We look for the strain along [0001] under uniaxial stress at which Si2Ge3Sn (P3m1) has a mean nearest-neighbour distance of 2.461 Å, within 0.001 Å, using SevenNet-l3i5 in SevenNet 0.13.0. Runs are possible only at the following settings: -1, -0.5, 0, +0.5 and +1 %.

At 0 %, the first result is 2.465 Å. Because stretching a crystal usually moves its atoms apart, a value that is too high calls for -1 % next. This run gives 2.457 Å. From the last two runs, a linear estimate places the target at about -0.50 %. At -0.5 %, the nearest available setting, we obtain 2.461 Å. That meets the target: at -0.5 %, the result is 2.461 Å, after three runs in all.

The table below lists every run described above, in the order in which it was made.

| strain (%) | mean nearest-neighbour distance (Å) |
|---|---|
| 0 | 2.465 |
| -1 | 2.457 |
| -0.5 | 2.461 |